## Finding the biaxial strain in the (110) plane that gives In8As7P (I-42m) a chosen density

At which biaxial strain in the (110) plane does the density of In8As7P (I-42m) come to 5.41 g/cm³, within 0.01 g/cm³? We determine this with GFN1-xTB in tblite. Calculations are possible at -0.75, 0, +0.75 and +1.5 % and at no intermediate or further settings.

Our first run uses 0 % and returns 5.48 g/cm³. The current result is too high. It is known that stretching a crystal usually lowers its density. The search accordingly steps to +0.75 %, where the value becomes 5.45 g/cm³. A straight line through the last two runs reaches the target at about +1.75 %. The nearest available setting is +1.5 %, and it gives 5.41 g/cm³. The value falls within the tolerance, and the search concludes here.